The question is at which share of Sn replaced by Pb the band gap of GeSnSe2 (single layer) reaches 0.99 eV, within 0.01 eV. It is answered by PBEsol calculations in GPAW. Runs can be performed at the following settings only: 0, 33.3, 66.7 and 100 %.

The first run is made at 66.7 %, and 0.92 eV is obtained. The result is too low, and the direction cannot be told from a single run. At 0 %, 0.80 eV is then found. Going this way led away from the target, so 100 % is calculated instead, with 0.99 eV as the result. Since the tolerance is satisfied, the search stops at this point, after three runs.